**Search for the biaxial strain in the (0001) plane that gives CrGeTe3 (R-3) the wanted volume per atom**

Calculations with SevenNet-l3i5+D3(BJ) (SevenNet 0.13.0) were used to establish which biaxial strain in the (0001) plane brings the volume per atom of CrGeTe3 (R-3) to 27.188 Å³, with a tolerance of 0.030 Å³. At -2, -1, 0, +1 and +2 %, and at no other setting, runs could be performed.

At 0 %, the initial value is 26.994 Å³. So far the result is too low, and stretching a crystal usually gives it more volume. The search therefore moves to +1 %, where the value is 27.105 Å³. Joining the last two runs by a straight line gives an estimate of about +1.7 %, and the closest setting that can be used, +2 %, gives 27.189 Å³. Since this is within the tolerance, no further runs are needed, and the search is complete after three runs.